The aim is to find, among 14 crystals of two elements, one with a band gap of 5.6 eV to within 0.2 eV. I compute the band gap for one candidate at a time using PBEsol+D3(BJ) in VASP 6.6.1. Each candidate's mean atomic mass is known in advance, as listed in the following table.

| candidate | structure | mean atomic mass (u) |
|---|---|---|
| MgCl2 | P6_3/mmc | 32 |
| AlP | wurtzite | 29 |
| TlAs | zinc blende | 140 |
| MgI2 | P6_3/mmc | 93 |
| CdO | rock salt | 64 |
| RbBr | CsCl type | 83 |
| Si3N4 | P6_3/m | 20 |
| MgBr2 | P6_3/mmc | 61 |
| InP | zinc blende | 73 |
| MgF2 | P6_3/mmc | 21 |
| SiO2 | rutile | 20 |
| In2Au | antifluorite | 142 |
| K2Te | antifluorite | 69 |
| InSe | P6_3/mmc | 97 |

Since earlier results for crystals of two elements mostly pair a higher mean atomic mass with a smaller band gap, I use the mean atomic mass to pick which candidate to try.

I begin with In2Au and find a band gap of 0.0 eV. With the result below the target, I move to AlP, whose mean atomic mass of 29 u is lower. The calculation gives 1.8 eV. The result falls short of the target. I therefore choose SiO2, whose mean atomic mass is lower at 20 u, and obtain 5.5 eV. I therefore take this crystal as the one I was looking for, since its result meets the target within the tolerance. In total I made three runs.